## Which of the crystals of two elements meets a target volume per atom

The task is to find which of 15 crystals of two elements has a volume per atom of 42.404 Å³, to within 1.000 Å³. Calculations with r2SCAN+D3(BJ) in GPAW 26.7.0 give the volume per atom of one candidate at a time.

For every candidate, the mean atomic mass is available beforehand and appears in the table below.

```
candidate	mean atomic mass (u)
ZnHg (WC type)	132.99
Rb2S (antifluorite)	67.67
CsBr (CsCl type)	106.41
AlCl3 (C2/m)	33.33
CO2 (P6_322)	14.67
BaI2 (P-62m)	130.38
CaTe (rock salt)	83.84
SnP (R3m)	74.84
SnF4 (I4/mmm)	38.94
CsCl (rock salt)	84.18
BaCl2 (Pnma)	69.41
CdTe (zinc blende)	120.00
InN (wurtzite)	64.41
Li3Pb (Fm-3m)	57.00
ZrTe2 (CdI2 type)	115.47
```

Earlier results for crystals of two elements show that those with a higher mean atomic mass mostly have a larger volume per atom, and this guides the choice of the next candidate.

For the first candidate, ZrTe2, the calculation gives 30.487 Å³. To raise the result, the next candidate is BaI2, whose mean atomic mass of 130.38 u is higher. It gives 42.061 Å³. This matches the target of 42.404 Å³, and the search stops after two runs.